The aim here is a volume per atom of 16.9 Å³ for FeBiS3 (R3m), to within 0.1 Å³, by adjusting the pressure. Each trial is a calculation with PBEsol in VASP 6.6.1. The calculations can only be carried out at a fixed set of settings, namely 0, 2, 4 and 8 GPa.

We begin at 0 GPa, which gives 19.8 Å³. The value so far is too high. Since pressure lowers the volume per atom, the next setting to try is 4 GPa, on the side this points to. It gives 17.9 Å³. If the result changed in a straight line, the target would lie at about 6.1 GPa. The run at 8 GPa, the nearest available setting, gives 16.9 Å³. With this, the target of 16.9 Å³ is met within the tolerance, and no further runs are needed.